We want the biaxial strain in the (001) plane at which Cs2AgBiCl6 (Fm-3m) has a band gap of 3.380 eV, give or take 0.010 eV. To find it we run G0W0@r2SCAN calculations with VASP 6.6.1. The crystal structures were relaxed beforehand with HSE06, and these calculations start from those structures. We're limited here, because the only settings available for a run are -2.25, -1.5, -0.75 and 0 %.

We start at 0 %, which gives 3.522 eV.
The first run lay at the limit of the available settings, and its value is too high. Of the settings left, -0.75 % is taken next. The result is 3.453 eV.
The linear estimate from the last two runs is about -1.54 %. We take -1.5 %, as close as we can get, which gives 3.377 eV.
This lands close enough to 3.380 eV, so we are done after three runs.